This section searches 9 crystals that contain zinc for a formation energy of -0.6973 eV/atom ± 0.0600 eV/atom. Calculations use PBEsol in VASP, one candidate at a time. Table: mean nearest-neighbour distance per candidate, from earlier calculations.

```
candidate         mean nearest-neighbour distance (Å)
Hf4ZnSn (C2/m)                                 2.9080
Zn2SeS (Cm)                                    2.3546
ZnCd2Ge (F-43m)                                2.9323
ZnSnO3 (Pnma)                                  2.0156
ZnPbSeS (P4/mmm)                               2.7929
Sr2ZnTeO6 (C2/m)                               2.0654
ZnCd5O6 (P-3m1)                                2.3052
MgZn5O6 (Cm)                                   1.9702
Zn11Co2 (I-43m)                                2.5142
```

Trend used for selection, valid for crystals that contain zinc: a larger mean nearest-neighbour distance usually goes with a higher formation energy, according to earlier results.

First calculated: ZnCd5O6, with a formation energy of -1.1085 eV/atom.

The value is too low. Zn11Co2, whose mean nearest-neighbour distance is larger at 2.5142 Å, is calculated next and gives -0.1008 eV/atom.

Fitting a straight line to the last two points gives a mean nearest-neighbour distance of about 2.3905 Å. Zn2SeS, at 2.3546 Å, is the nearest match left. It yields -0.7268 eV/atom.

This crystal is the one that was looked for.